The volume per atom of Rb2Sn2H5Br (P4/mmm) should come to 20.54 Å³, give or take 0.20 Å³. We vary the pressure and compute the volume per atom with PBE in CP2K 2026.2. We can only run the calculations at 0, 1, 2, 3 and 4 GPa.

We start at 0 GPa. The result is 22.40 Å³. So far the result is too high. We know that pressure lowers the volume per atom. This points to 1 GPa, which gives 21.23 Å³.

A straight line through the last two runs reaches the target near 1.6 GPa. The closest available setting is 2 GPa, which gives 20.43 Å³. This is within the tolerance, so the search ends.